To find the share of Zn replaced by Mg at which Zn8TeSeS6 (Cm) attains a formation energy of -0.773 eV/atom, within 0.030 eV/atom, we performed a series of SevenNet-l3i5+D3(BJ) calculations with SevenNet 0.13.0. Since runs are possible only at 0, 25, 62.5, 87.5 and 100 %, the answer is restricted to these values.

We began at 62.5 %, where the calculation yields -1.127 eV/atom.
With the value below the target and only one run available, we probed the dependence with a calculation at 87.5 %, which gives -1.275 eV/atom.
From a linear estimate through the previous two runs, the target should lie at about 3 %. The closest setting that can be used is 0 %, and it gives -0.754 eV/atom.
This is close enough to the target of -0.773 eV/atom to fall within the tolerance, which ended the search.